Worked solution: a target effective hole mass among crystals of four elements

I want to find, among 14 crystals of four elements, one with an effective hole mass of 1.345 mₑ within 0.090 mₑ. Each candidate is calculated separately with PBEsol in GPAW 26.7.0.

For each candidate I already know the minimum direct gap from earlier calculations:

| candidate | minimum direct gap (eV) |
|---|---|
| ScTa2AlO8 (P2) | 3.786 |
| GaCd2AgS4 (I-42m) | 0.845 |
| TiSiN2O (Cm) | 2.080 |
| MgCdHgS3 (P3m1) | 0.739 |
| Cs2LiVS4 (Fddd) | 1.556 |
| Zn2PbSeS2 (I-4m2) | 1.268 |
| ScAl2BiO6 (I-42m) | 2.603 |
| WMoPb2O8 (I-4) | 2.764 |
| KAg2PS4 (I-42m) | 1.647 |
| KInBrCl (P4mm) | 2.712 |
| YScAl2O6 (Fm-3m) | 1.746 |
| MgFePbH6 (F-43m) | 0.567 |
| In4SeC2S (I-4) | 0.486 |
| CsHfTlF6 (P3m1) | 5.854 |

In earlier results for crystals of four elements, the effective hole mass is mostly larger when the minimum direct gap is larger. This tells me which candidate to try.

1. For Zn2PbSeS2, my first candidate, I obtain 0.380 mₑ.
2. To bring the value up I need a larger minimum direct gap, so I calculate WMoPb2O8 (2.764 eV) and find 1.335 mₑ.

This is the crystal I was looking for, found after two runs.